To find which of 15 crystals of four elements has a refractive index at 589 nm with excitons of 1.702 within 0.020, I calculated the refractive index at 589 nm with excitons for one candidate at a time with HSE06+BSE in VASP. The crystal structures were relaxed beforehand with r2SCAN, not with the method used for these values.

Previous calculations have already provided the energy of the first bright exciton of all candidates, as shown here:

```json
[
  {"candidate": "RbAlC2O6 (R-3)", "first bright exciton (eV)": 5.89},
  {"candidate": "CuCSN (R3m)", "first bright exciton (eV)": 3.51},
  {"candidate": "Zr2SiGeO8 (I-4)", "first bright exciton (eV)": 5.33},
  {"candidate": "Ba3TaNbO8 (R3m)", "first bright exciton (eV)": 5.07},
  {"candidate": "MgZrTiO5 (Cmc2_1)", "first bright exciton (eV)": 4.07},
  {"candidate": "CuBC4N4 (P-43m)", "first bright exciton (eV)": 3.49},
  {"candidate": "MgTi2PbO6 (Pmm2)", "first bright exciton (eV)": 3.89},
  {"candidate": "LiAlC2O6 (R-3)", "first bright exciton (eV)": 5.64},
  {"candidate": "CsAlC2O6 (R-3)", "first bright exciton (eV)": 5.74},
  {"candidate": "SrGa2Ge2O8 (P-3)", "first bright exciton (eV)": 4.30},
  {"candidate": "SrAl2Ge2O8 (P-3)", "first bright exciton (eV)": 4.91},
  {"candidate": "Sc2TiSnO7 (Cm)", "first bright exciton (eV)": 4.60},
  {"candidate": "ScZnGaO4 (R3m)", "first bright exciton (eV)": 3.77},
  {"candidate": "SiBPN4 (R3)", "first bright exciton (eV)": 5.22},
  {"candidate": "Sr2NbInO6 (Fm-3m)", "first bright exciton (eV)": 4.78}
]
```

Among crystals of four elements, a higher energy of the first bright exciton has mostly gone together with a lower refractive index at 589 nm with excitons in earlier results, and we can use that to pick candidates.

I started with RbAlC2O6, which gives 1.669. The result is below the target, so I moved to a crystal with a lower energy of the first bright exciton, namely CsAlC2O6 (5.74 eV). That gives 1.694. So this crystal is the one, found after two runs.